Here 13 crystals of space group R3m are searched for a longitudinal speed of sound of 6.461 km/s, within 0.200 km/s, with one candidate at a time calculated by SevenNet-0 in SevenNet 0.13.0.

For every candidate the mean atomic mass is already known, as listed below.

| candidate | mean atomic mass (u) |
|---|---|
| Co3Ni3Pd | 65.6 |
| MgZnCd2S4 | 55.3 |
| Hf2GeN4 | 69.4 |
| InAuTeSe | 129.6 |
| GaB4AsP4 | 31.2 |
| Sc2AlGa2N5 | 32.6 |
| ZnGeN2 | 41.5 |
| GaAuTeSe | 118.3 |
| FeAuSe2 | 102.7 |
| Al3InSb2P2 | 62.7 |
| ScZn3InO6 | 41.1 |
| AlAuTeSe | 107.6 |
| MgHgTeSe | 107.9 |

The choice is guided by earlier results for crystals of space group R3m: in these, a higher mean atomic mass mostly comes with a lower longitudinal speed of sound.

To begin with, FeAuSe2 is calculated and yields 2.621 km/s. The value falls short, so the choice falls on a lower mean atomic mass: Sc2AlGa2N5 (32.6 u) yields 7.960 km/s. A straight line through the last two results puts the target at a mean atomic mass of about 52.3 u. Of those left, MgZnCd2S4 comes nearest (55.3 u), and it gives 4.609 km/s. Taking a straight line through the last two results, a mean atomic mass of about 42.8 u should meet the target. This makes ZnGeN2, at 41.5 u, the next choice, and it gives 6.503 km/s. Since this is within the tolerance of the target value, this crystal is the one that was looked for, found after four runs.